## Choice of pressure for a target lattice parameter a of Al2O3 (R-3c)

The aim is to find the pressure at which the lattice parameter a of Al2O3 (R-3c) reaches 4.77 Å, within 0.01 Å. Calculations with PBE in Quantum ESPRESSO are used. Results can be obtained for 0, 2, 4 and 8 GPa, but not for intermediate or other settings.

We start at 0 GPa and obtain 4.82 Å. The value so far is too high. Since pressure usually shortens the lattice parameters, the next setting is 4 GPa, which gives 4.79 Å. A linear estimate from the last two runs gives about 6.7 GPa. The closest setting available is 8 GPa, which yields 4.77 Å. With the target of 4.77 Å met within tolerance, no further run is needed. The search took three runs.